The aim was to find, among 14 crystals that contain tin, one whose effective electron mass is 0.842 mₑ to within 0.010 mₑ, calculating candidates one after another with PBEsol in VASP. Earlier calculations give the band gap of each candidate, listed below.

| candidate | structure | band gap (eV) |
|---|---|---|
| Rb2SnBr6 | Fm-3m | 1.12 |
| HfSnPb4Sb2O13 | Cm | 1.40 |
| CsKSnCl6 | P4_2/mmc | 2.48 |
| Mg3ZnSi2Sn2O12 | R3 | 3.08 |
| ZrPt2SnS8 | C2/m | 0.49 |
| HfSi2Ge2Sn3O16 | C2 | 2.04 |
| Hf3SnO8 | Amm2 | 2.97 |
| ZnCdSn4O10 | Amm2 | 0.66 |
| SiGeSn2O8 | C2 | 2.63 |
| Hf3Sn3N8 | R3 | 1.11 |
| Al4SnPbO8 | Pm | 3.55 |
| Cd5SnSe4S2 | P3m1 | 0.60 |
| ScTaSn2O6 | Fm-3m | 1.78 |
| Na4SnO4 | P-1 | 2.13 |

Among crystals that contain tin, a larger band gap has mostly gone with a larger effective electron mass in earlier results, and this guides which candidate to try. We started with ScTaSn2O6, which gives 0.242 mₑ. Too low, so a larger band gap was needed next. Al4SnPbO8, with a band gap of 3.55 eV, yields 0.845 mₑ. At 0.845 mₑ, Al4SnPbO8 meets the target, which completes the search.